### On the dependence of the minimum direct gap of TiWO5 (I4mm) on pressure

For TiWO5 (I4mm), we seek the pressure that brings the minimum direct gap to 0.81 eV, allowing a deviation of 0.02 eV. The values come from VASP 6.6.1 calculations with PBE. Calculations are available at 0, 5, 10 and 20 GPa and at no other settings.

At 10 GPa, the starting point, the result is 0.90 eV. Because one result cannot indicate the direction, and this one lies above the target, a second point at 0 GPa is calculated. It comes out at 0.72 eV. A linear estimate from the last two results puts the target near 5.0 GPa. The closest setting that can be used is 5 GPa, where the result is 0.81 eV. With this result inside the tolerance, the search stops here, having taken three runs.